### Among crystals that contain tantalum, a crystal with the wanted transverse speed of sound

Out of 12 crystals that contain tantalum, we want the one with a transverse speed of sound of 2.05 km/s within 0.09 km/s. The transverse speed of sound comes from MACE-MPA-0 calculations in MACE, done candidate by candidate.

Below is the mean atomic mass of each candidate, known before the search starts.

| candidate | structure | mean atomic mass (u) |
|---|---|---|
| TaCoIrRu | Pmmm | 133 |
| TaNb3Sb2As2 | Cm | 107 |
| TaCoRe | P3m1 | 142 |
| K2TaVO6 | Fm-3m | 41 |
| Sr3HfTa2O9 | Cmmm | 63 |
| Ta2NbSi6 | C222 | 69 |
| Ta3Nb3Zn4 | Amm2 | 108 |
| HfTaB2 | P4/mmm | 95 |
| TaCoRu2 | P4/mmm | 111 |
| TiTaW2 | P4mm | 149 |
| TaAlO4 | C2/m | 45 |
| Ta5NbC2N | P1 | 115 |

Earlier results for crystals that contain tantalum show that those with a higher mean atomic mass mostly have a lower transverse speed of sound. We use this to guide the choice among the candidates. We begin with Sr3HfTa2O9 and obtain 3.10 km/s. The result is above the target. We move to a higher mean atomic mass and pick Ta3Nb3Zn4 (108 u), which gives 2.07 km/s. The result lies within the tolerance, so this crystal is the one we wanted.